Which share of Se replaced by S gives Tl3AsSe3 (R3m) a volume per atom of 26.815 Å³, to within 0.100 Å³? This is determined by calculations with PBEsol in Quantum ESPRESSO. Only the settings 0, 33.3, 66.7 and 100 % are available for runs.

At 0 %, the result is 27.688 Å³.

Too high at the extreme setting, so the next run moves inward. At 33.3 % the result is 26.869 Å³.

That meets the target of 26.815 Å³. Search complete.